# Tuning FeW (Cmmm) to a set volume per atom through the pressure

Question: at which pressure does the volume per atom of FeW (Cmmm) reach 13.10 Å³, within 0.04 Å³? Calculations with r2SCAN in VASP answer it. Runs are available only at 0, 5, 10 and 15 GPa.

Run 1 at 0 GPa gives 13.74 Å³. So far the value is too high. The search moves to 5 GPa because pressure lowers the volume per atom. Result: 13.46 Å³. A straight line through the two latest runs meets the target at about 11.4 GPa. At 10 GPa, the nearest setting, the run gives 13.22 Å³. The last step went the right way, but not far enough. The next run is at 15 GPa, further on. It gives 13.00 Å³. Settings 10 GPa and 15 GPa bracket the target of 13.10 Å³. Both miss the tolerance. 15 GPa comes closest, with 13.00 Å³. The target would be reached at about 12.7 GPa on a straight line between them.

The table below gives every run described above, in order.

```
pressure (GPa)  volume per atom (Å³)
0                              13.74
5                              13.46
10                             13.22
15                             13.00
```